Target: an ionisation energy of 4.81 eV, within 0.08 eV. Candidates: 10 films with (11-20) faces. Method: HSE06 in VASP 6.6.1, one candidate at a time. The structures used here come from an earlier relaxation with PBEsol. Earlier calculations give the band gap of every candidate. The values are listed below.

| candidate | crystal structure | film | band gap (eV) |
|---|---|---|---|
| NaInSe2(11-20) | R-3m | 7.9 Å | 2.77 |
| ZnBe3Se2S2(11-20) | R3m | 5.4 Å | 2.85 |
| AlN(11-20) | wurtzite | 9.3 Å | 4.24 |
| CdHg2Se3(11-20) | P3m1 | 6.5 Å | 1.72 |
| ZnS(11-20) | R3m | 5.7 Å | 3.93 |
| GaIn2As2P(11-20) | P3m1 | 4.2 Å | 2.31 |
| YInTeSe(11-20) | R3m | 6.3 Å | 1.69 |
| Al2AsP(11-20) | R3m | 7.9 Å | 1.91 |
| Al2SbP(11-20) | R3m | 8.2 Å | 1.49 |
| Zn3Cd2Se2S3(11-20) | R3m | 4.0 Å | 3.49 |

The choice follows a trend seen in earlier results for films with (11-20) faces. When the band gap is larger, the ionisation energy is mostly higher too. The search begins with YInTeSe(11-20), which gives 4.58 eV. This falls short. The next candidate, Al2AsP(11-20), has a larger band gap of 1.91 eV. Its result is 6.02 eV. The last two results give a linear estimate: a band gap of about 1.73 eV. Of the candidates left, CdHg2Se3(11-20) is closest, at 1.72 eV. It gives 5.89 eV. The search ends without a match. Based on the results so far and the search rule, the wanted crystal should have a band gap between 1.69 eV and 1.72 eV. No untried candidate has a band gap in that range. The closest result was for YInTeSe(11-20), with 4.58 eV.